Finding the pressure that gives CO2 (P6_222) a target density

At which pressure does the density of CO2 (P6_222) reach 3.04 g/cm³, within 0.01 g/cm³? This is answered here by calculations with r2SCAN in the unnamed plane-wave code. For reference, the available settings are 0, 3, 6, 9 and 12 GPa, and no others.

We begin at 9 GPa, which gives 3.14 g/cm³.

It is known that pressure raises the density. With the current value too high, the next setting to try is 3 GPa, which yields 3.07 g/cm³.

From the last two runs, a linear estimate gives roughly 0.4 GPa. The next run is at 0 GPa, the nearest available setting, with a result of 3.04 g/cm³.

That is close enough to the target of 3.04 g/cm³, and the search stops here.